## Search over pressure for the wanted change in volume per atom of V2RuMo (Heusler)

The question for V2RuMo (Heusler) is at which pressure its change in volume per atom reaches -0.6 %, within 0.1 %. We are answering it with WC calculations in SIESTA. The available settings are 1.5, 3, 4.5 and 6 GPa, and nothing in between can be run.

The first run, at 3 GPa, gives -1.1 %. That is too low, and one run doesn't tell us which way to go, so we tried 4.5 GPa next. It gives -1.7 %. Following a straight line through the last two runs, the target should be near 1.7 GPa. At 1.5 GPa, the nearest setting available, we get -0.6 %. That is within the tolerance, so the search ends here after three runs.